Which of 8 crystals that contain lutetium comes to a band gap of 2.6 eV, within 0.1 eV? Calculations with HSE06@PBE in GPAW 26.7.0, made one candidate at a time, answer this. The crystal structures were relaxed beforehand with a different method, PBEsol. Below, each candidate is listed with its mean atomic mass, which is already known.

```
candidate              mean atomic mass (u)
LuNbO4 (I4_1/amd)                     55.31
LuBSe3 (R-3c)                         84.54
LaLuY2O6 (P3m1)                       58.77
CsLuSn2O6 (I-42m)                     64.13
Lu2Pb2O7 (C2/m)                       79.67
Lu2InSbO6 (R3)                        68.25
Lu2TaNbSi4O16 (P-4m2)                 41.34
LuAl2GaO6 (C2/m)                      39.47
```

Earlier results for crystals that contain lutetium show that those with a higher mean atomic mass mostly have a smaller band gap, and I used this to guide the choice.

I began with Lu2InSbO6, which gave 3.3 eV. To bring the value down, I chose Lu2Pb2O7, whose mean atomic mass is higher at 79.67 u. Its result was 2.6 eV. The calculation for Lu2Pb2O7 gave 2.6 eV, which meets the target of 2.6 eV.